Among 11 films that contain nitrogen, we calculate the electron affinity of one candidate at a time with r2SCAN in GPAW, looking for one within 0.10 eV of 1.25 eV.

The band gap of every candidate is known from previous calculations. Here they are:

```
candidate,crystal structure,film,band gap (eV)
AlN(001),rock salt,4.0 Å,3.5
CuSi2N3(110),Cmc2_1,14.2 Å,2.4
ScInN2(110),P4/mmm,4.6 Å,0.2
Ge3N4(0001),P6_3/m,7.7 Å,1.2
CsCN(010),Amm2,17.2 Å,4.8
LuScAlN3(010),Imm2,9.0 Å,1.0
TaNO(001),C2/m,19.2 Å,2.1
Ge2SnN4(010),P2_1/m,6.4 Å,0.9
Ge2SiN4(010),P2_1/m,7.6 Å,1.3
H4BrN(110),P-43m,8.4 Å,4.3
Al7As5N2(110),–,"14 Å, N at the surface",0.3
```

For films that contain nitrogen, earlier results show that band gap and electron affinity tend to move in opposite directions: a larger band gap mostly means a smaller electron affinity. We use this to pick the next candidate. The first candidate is H4BrN(110), with an electron affinity of 1.46 eV. The value lies above the target. A crystal with a larger band gap should help, so CsCN(010) (4.8 eV) is next, giving 1.23 eV. So this is the crystal we set out to find, and it took two runs to get there.